Longitudinal speed of sound as a selection criterion for crystals of four elements

Which of 13 crystals of four elements has a longitudinal speed of sound of 4.66 km/s, within 0.10 km/s? The longitudinal speed of sound is calculated with PET-OMat-S in UPET, one candidate at a time.

The mean atomic mass of each candidate is known beforehand. The values are:

```json
[
  {"candidate": "LaScAl2O6", "structure": "P-3m1", "mean atomic mass (u)": 33.38},
  {"candidate": "Ag4TeSe2S3", "structure": "C2/m", "mean atomic mass (u)": 81.32},
  {"candidate": "LiAg2PS4", "structure": "I-42m", "mean atomic mass (u)": 47.74},
  {"candidate": "Mg2Cu4Te3S3", "structure": "P3m1", "mean atomic mass (u)": 65.15},
  {"candidate": "MnFeCoPd", "structure": "Pmmm", "mean atomic mass (u)": 69.03},
  {"candidate": "Al2Co4Si3Ge", "structure": "Cm", "mean atomic mass (u)": 44.66},
  {"candidate": "AlGaSbN", "structure": "Pm", "mean atomic mass (u)": 58.12},
  {"candidate": "Al6NiPtRh4", "structure": "P4/mmm", "mean atomic mass (u)": 68.94},
  {"candidate": "CdGeSbN", "structure": "P3m1", "mean atomic mass (u)": 80.20},
  {"candidate": "NiPd3PtSi5", "structure": "P4mm", "mean atomic mass (u)": 71.35},
  {"candidate": "Ga2B2SbP3", "structure": "Fmm2", "mean atomic mass (u)": 46.97},
  {"candidate": "TaNb3VN5", "structure": "Cm", "mean atomic mass (u)": 58.06},
  {"candidate": "Hf3Co3Si2Ge", "structure": "P-6", "mean atomic mass (u)": 93.45}
]
```

For crystals of four elements, earlier results suggest that a higher mean atomic mass usually comes with a lower longitudinal speed of sound, so the choice follows that trend. The search begins with CdGeSbN, and the result is 3.77 km/s. A candidate with a lower mean atomic mass should bring the value up. The next one is MnFeCoPd, whose mean atomic mass is 69.03 u, and it gives 5.28 km/s. A linear estimate places the target near a mean atomic mass of 73.62 u. The next candidate is NiPd3PtSi5 (71.35 u), the closest of those remaining, with a result of 4.60 km/s. With a result this close to 4.66 km/s, this crystal is the one looked for, and the search is complete.